Let me now determine at which pressure the mean nearest-neighbour distance of Mg2ZnCdO4 (P4/mmm) equals 2.2007 Å to within 0.0020 Å. I calculate it with PBEsol, running VASP 6.6.1. My calculations are limited to the following settings: 0, 3, 6 and 12 GPa.

To start, I take 12 GPa and get 2.1538 Å. The current result is too low. I use the fact that pressure usually brings the atoms closer together, so 3 GPa is the natural next step. It gives 2.1878 Å. A linear estimate based on the last two runs points to about -0.4 GPa. At 0 GPa, the nearest available setting, the result is 2.2009 Å. This is near enough to 2.2007 Å, and the search is finished.